# Among crystals of space group Imm2 that contain nitrogen: which crystal has the volume per atom we need

Which of 11 crystals of space group Imm2 that contain nitrogen has a volume per atom of 18.0 Å³, within 0.3 Å³? We calculate the volume per atom with PBE+D3(BJ) in CP2K 2026.2, one candidate at a time.

The mean atomic mass is already known for every candidate. Here it is:

| candidate | mean atomic mass (u) |
|---|---|
| Na3PN2O6 | 18.7 |
| Al2GaN3 | 27.6 |
| GaIn2AsN2 | 67.0 |
| Na2LiN3O6 | 15.9 |
| AgSe2N | 70.0 |
| AlB3N4 | 14.4 |
| AlB7N8 | 13.4 |
| LiNO2 | 13.2 |
| AgS2N | 46.5 |
| Ge2N2O | 37.9 |
| NaNO2 | 17.2 |

Among crystals of space group Imm2 that contain nitrogen, a higher mean atomic mass mostly goes with a larger volume per atom, according to earlier results. That helps us pick the next candidate. Our first calculation is for Na2LiN3O6. It gives 12.5 Å³. This is too low, so we go to a crystal with a higher mean atomic mass. That is AgS2N, with 46.5 u. Its result is 17.5 Å³. The result is too low. We move to a higher mean atomic mass and take GaIn2AsN2 (67.0 u). It gives 17.9 Å³. It meets the target within the tolerance. We have found our crystal.